Task: among 10 crystals of three elements, find one with an elastic constant C44 of 56.37 GPa, within 4.00 GPa. The elastic constant C44 is calculated one candidate at a time with MACE-MPA-0 in MACE. Below, the volume per atom of each candidate, taken from earlier calculations.

```
candidate          volume per atom (Å³)
Zn2GeO4 (I-42d)                    12.6
Fe2Co3Ni3 (P4mm)                   11.2
LaTlTe2 (R-3m)                     38.9
GaNi3Bi (P-6m2)                    15.8
CoNi3Pd4 (R3m)                     13.4
MgSiN2 (R3m)                       11.1
Ti6SiGe2 (P-62m)                   16.0
SrCd2Bi2 (P-3m1)                   33.1
AlGaS3 (R-3)                       18.3
Mg4Ta2Se9 (P-3c1)                  23.7
```

The choice rests on earlier results for crystals of three elements. There, the elastic constant C44 is mostly lower where the volume per atom is larger.

To begin, Fe2Co3Ni3 was calculated. It gives 119.02 GPa. Too high. A crystal with a larger volume per atom comes next: Mg4Ta2Se9, at 23.7 Å³. It gives 9.94 GPa. Linear estimate from the last two results: a volume per atom near 18.4 Å³. Of the remaining candidates, AlGaS3, at 18.3 Å³, comes nearest. Result: 16.26 GPa. To bring the value up, the next candidate has a smaller volume per atom: Zn2GeO4 (12.6 Å³). It returns 57.14 GPa. That matches 56.37 GPa within the tolerance, so this is the crystal.